**Searching crystals that contain aluminium for a target minimum direct gap**

The search covers 11 crystals that contain aluminium. The goal is a minimum direct gap within 0.10 eV of 3.99 eV, computed with PBE0 in VASP for one candidate after another. The geometries come from a prior relaxation with r2SCAN. The following table gives the mean atomic mass, already known, for each candidate.

```json
[
  {"candidate": "LiAlSe2", "structure": "R3m", "mean atomic mass (u)": 48.0},
  {"candidate": "Al2In3As3P2", "structure": "R3m", "mean atomic mass (u)": 68.5},
  {"candidate": "AlBN2", "structure": "Pca2_1", "mean atomic mass (u)": 16.5},
  {"candidate": "AlGa2InSb4", "structure": "P3m1", "mean atomic mass (u)": 96.0},
  {"candidate": "Al7As6P", "structure": "R3", "mean atomic mass (u)": 47.8},
  {"candidate": "AlGaIn3Sb5", "structure": "R3m", "mean atomic mass (u)": 105.0},
  {"candidate": "Sc3Al2InN6", "structure": "C2", "mean atomic mass (u)": 32.3},
  {"candidate": "AlIn3N4", "structure": "R-3m", "mean atomic mass (u)": 53.4},
  {"candidate": "AlGaBiAs", "structure": "I2_12_12_1", "mean atomic mass (u)": 95.2},
  {"candidate": "AlAuS2", "structure": "P6_3/mmc", "mean atomic mass (u)": 72.0},
  {"candidate": "AlGaSbAs", "structure": "Cm", "mean atomic mass (u)": 73.3}
]
```

Earlier calculations on crystals that contain aluminium show mean atomic masses and minimum direct gaps mostly moving in opposite directions: a higher mean atomic mass tends to come with a smaller minimum direct gap. The search relies on this.

For Al7As6P, the first candidate, the calculated minimum direct gap is 3.43 eV. The last result is below the target, so Sc3Al2InN6 follows, whose mean atomic mass of 32.3 u is lower. It yields 3.69 eV. This is too low, so the next candidate has a lower mean atomic mass: AlBN2, at 16.5 u. It gives 6.75 eV. The search ends without a match. Based on the results so far and the rule guiding the search, the wanted crystal should have a mean atomic mass between 16.5 u and 32.3 u, but none of the untried candidates falls in that range. The closest result was that of Sc3Al2InN6, at 3.69 eV.